Calculations with PBE in GPAW 26.7.0 are used to find at which biaxial strain in the (0001) plane the maximum zone-centre phonon frequency without LO shift of ZnSiN2 (P3m1) comes to 982.45 cm⁻¹, within 2.00 cm⁻¹. Runs could be performed at 0, +0.75, +1.5 and +2.25 % and at no other settings.

The first run, at 0 %, gives 986.07 cm⁻¹.

With the first run placed at the extreme end of the range and its result too high, the search could only move in one direction. +1.5 % was therefore tried next, giving 969.52 cm⁻¹.

The runs at 0 % and +1.5 % lie on either side of the target. At +0.75 %, between them, the value is 977.64 cm⁻¹.

The search therefore ends without a match. Its closest result is 986.07 cm⁻¹, obtained with 0 %. The target of 982.45 cm⁻¹ lies between the results for 0 % and +0.75 %, and a straight line through them would reach it at roughly +0.32 %.

Below, each of the runs described in this section is listed in the order in which it was made.

| strain (%) | max. phonon at Γ, no LO shift (cm⁻¹) |
|---|---|
| 0 | 986.07 |
| 1.5 | 969.52 |
| 0.75 | 977.64 |